For 9 crystals of space group R3m that contain chlorine, the question is which one has an effective electron mass of 0.35 mₑ within 0.02 mₑ. Runs use PBE with Quantum ESPRESSO 7.5, one crystal at a time. The table lists the band gap of every candidate, taken from earlier calculations.

| candidate | band gap (eV) |
|---|---|
| Ca2ClF3 | 5.94 |
| Cs2PtI3Cl3 | 1.18 |
| Sr2ClF3 | 5.85 |
| CuAgCl2 | 0.31 |
| KNaLi2I2Cl2 | 3.43 |
| Cs2SnI3Cl3 | 0.98 |
| Cu3TeS3Cl | 0.71 |
| CsGeCl3 | 2.09 |
| KClO3 | 5.19 |

Within crystals of space group R3m that contain chlorine, earlier data link a larger band gap with a larger effective electron mass in most cases. This guides the choice, and the rule is not applied beyond crystals of space group R3m that contain chlorine.

KNaLi2I2Cl2 comes first and gives 0.40 mₑ. The next candidate, CsGeCl3, has a smaller band gap of 2.09 eV and gives 0.40 mₑ. The result exceeds the target. Next is Cs2SnI3Cl3, whose band gap is smaller at 0.98 eV, and it gives 0.38 mₑ. This is too high, so a crystal with a smaller band gap is next: Cu3TeS3Cl, with 0.71 eV. It gives 0.36 mₑ. The search stops here, since this crystal meets the target. Total: four runs.